### Selection from crystals of three elements by minimum direct gap

A crystal with a minimum direct gap of 1.393 eV, within 0.100 eV, was sought among 11 crystals of three elements. The minimum direct gap was calculated for one candidate after another with r2SCAN+D3(BJ)-ATM in the unnamed code. Below, each candidate is given with its mean atomic mass, which was known in advance.

| candidate | structure | mean atomic mass (u) |
|---|---|---|
| Ga2AsP | Pmn2_1 | 61.3 |
| BaTiO3 | R3m | 46.6 |
| InHO | Fddd | 43.9 |
| Si5SnC6 | P3m1 | 27.6 |
| WMoSe4 | Pmmn | 99.3 |
| MoSeS | P6_3mc | 69.0 |
| K3TaO8 | I-42m | 35.5 |
| GaAl3As4 | Amm2 | 56.3 |
| ScSbTe3 | P2/m | 109.9 |
| Mg3Zn2O5 | I4/mmm | 28.4 |
| LaScO3 | Pnma | 46.4 |

Earlier results for crystals of three elements show that those with a higher mean atomic mass mostly have a smaller minimum direct gap, and this was used to guide the choice of candidates. The first calculation was done for LaScO3 and gave a minimum direct gap of 4.509 eV. Too high a result was obtained, and the next candidate, ScSbTe3, was picked for its higher mean atomic mass of 109.9 u. Its result is 0.954 eV. A straight line through the last two results puts the target at a mean atomic mass of about 102.1 u. Of the candidates left, WMoSe4 comes nearest (99.3 u), and it gave 1.372 eV. This lies within the tolerance, and the search was stopped after three runs, with this crystal as the result.